**Picking a crystal by formation energy from crystals of four elements**

I go through 16 crystals of four elements one by one, calculating the formation energy with vdW-DF-cx in SIESTA 5.4.2, until one is within 0.10 eV/atom of −1.55 eV/atom. Earlier calculations give the following mean nearest-neighbour distance for the candidates:

| candidate | mean nearest-neighbour distance (Å) |
|---|---|
| AgAuPdSn (Pm) | 2.8440 |
| ZrTa2Nb2N5 (R-3m) | 2.2034 |
| BaAlSiH (P3m1) | 2.1560 |
| BaZnAsF (P4/nmm) | 2.6120 |
| InCuAgIr (Pmmm) | 2.7468 |
| Ba2LaRuO6 (P-1) | 2.1593 |
| BaCdAsF (P4/nmm) | 2.7212 |
| Mg3Zn2CdSe6 (P3m1) | 2.5260 |
| Rb3Cr2AgO8 (P-3m1) | 1.9698 |
| Ga2In2BiAs3 (P3m1) | 2.6152 |
| Sc4ZnCdO8 (F-43m) | 2.0841 |
| In2Au3SnBi3 (P3m1) | 2.9137 |
| LaYAl2Se6 (R32) | 2.6032 |
| PtReTe2Se2 (Pm) | 2.5813 |
| ZrTiPb2O6 (I4mm) | 2.0757 |
| SrTi2PbO6 (P4/mmm) | 2.1182 |

I go by a trend from earlier results for crystals of four elements: the ones with a larger mean nearest-neighbour distance mostly also have a higher formation energy. I start with In2Au3SnBi3: −0.03 eV/atom. Too high. I switch to a smaller mean nearest-neighbour distance, choosing Mg3Zn2CdSe6 at 2.5260 Å: −0.93 eV/atom. Taking the last two results as a straight line, the target lies at a mean nearest-neighbour distance near 2.2589 Å, so I calculate ZrTa2Nb2N5 (2.2034 Å) next: −1.52 eV/atom. It matches −1.55 eV/atom within the tolerance, so this is the crystal I wanted.